# Selecting among crystals of space group I-4m2 by minimum direct gap

To find a crystal among 8 crystals of space group I-4m2 with a minimum direct gap of 5.3 eV to within 0.1 eV, sequential HSE03 calculations were carried out in VASP. The crystal structures had been relaxed with PBEsol before these calculations. Each candidate is listed below together with its known mean atomic mass.

```
candidate  mean atomic mass (u)
Hf2TiSiO8                  46.7
Ga2InSb3                  103.3
Ga2InP3                    57.9
Ga2InB2P5                  43.1
Ga2InAs3                   79.8
GaIn4As4P                  86.0
Zn2CdS3                    56.6
CdHg2S3                   101.6
```

Candidates were chosen according to earlier findings for crystals of space group I-4m2, in which a higher mean atomic mass mostly accompanied a smaller minimum direct gap.

The first candidate was Ga2InP3, with a calculated minimum direct gap of 1.9 eV.

The result fell short of the target, so a candidate with a lower mean atomic mass was calculated next. For Hf2TiSiO8, with 46.7 u, the result was 5.3 eV.

The search among crystals ended here, as this candidate matched the target within the tolerance.